At which biaxial strain in the (0001) plane does the minimum direct gap of WMo3Se4S4 (P3m1) reach 1.562 eV, within 0.030 eV? I answered this with PBE+D3(BJ) calculations in GPAW 26.7.0. Runs are possible at -2.4, -1.2, 0, +1.2 and +2.4 % and at no other settings.

I began with +1.2 % and got 1.183 eV. That is too low, and one run does not show which way to go, so I tried +2.4 %. It gives 1.064 eV. A straight line through the last two runs reaches the target at about −2.6 %. The nearest setting available is −2.4 %, which gives 1.578 eV. This meets the target of 1.562 eV within the tolerance, and I stopped after three runs.